Which of 8 crystals of space group Cm comes to a minimum direct gap of 1.38 eV, within 0.04 eV, is found by calculating the candidates one after another with LDA in GPAW. The atomic positions and cell shapes come from an earlier relaxation with rVV10, a different method from the one used for the values themselves.

The mean atomic mass needs no new calculation, since it is known for every candidate. Here it is.

```
candidate  mean atomic mass (u)
GaB2PN2                    25.1
Ge7SnTe8                  103.0
Ge7SnSe8                   78.7
Ge7SnO8                    47.2
Ge4NClF4                   41.6
InB2PN2                    32.6
ZnSiSe3                    66.1
Ge7SnS8                    55.2
```

Among crystals of space group Cm, a higher mean atomic mass has mostly gone together with a smaller minimum direct gap in earlier results, and the search makes use of this.

1. For Ge7SnSe8, tried first, the minimum direct gap is 0.81 eV.
2. This is too low, so the next candidate should have a lower mean atomic mass: Ge7SnS8, with 55.2 u. It gives 1.22 eV.
3. Joining the last two results with a straight line points to a mean atomic mass near 46.0 u. The closest remaining candidate is Ge7SnO8, at 47.2 u, which yields 1.41 eV.

That result lies within the tolerance, which makes this crystal the one being sought. The search ends after three runs.